Among 8 crystals with the rock-salt structure that contain selenium I want to find one with a bulk modulus of 51 GPa, within 2 GPa. The bulk modulus is computed with r2SCAN in GPAW for one candidate after another. The table below lists the mean nearest-neighbour distance of every candidate, taken from earlier calculations.

| candidate | mean nearest-neighbour distance (Å) |
|---|---|
| CaSe | 2.9711 |
| SrSe | 3.1364 |
| MgSe | 2.7366 |
| BeSe | 2.4597 |
| PtSe | 2.6265 |
| PbSe | 3.0851 |
| LaSe | 3.0521 |
| BaSe | 3.3295 |

Earlier results for crystals with the rock-salt structure that contain selenium show that those with a larger mean nearest-neighbour distance mostly have a lower bulk modulus. I use this to guide my choice. To begin, I calculate MgSe and obtain a bulk modulus of 67 GPa. Too high, then. I move to CaSe, whose mean nearest-neighbour distance is larger at 2.9711 Å, and get 52 GPa. This is close enough to the target of 51 GPa, so I stop here with this crystal after two runs.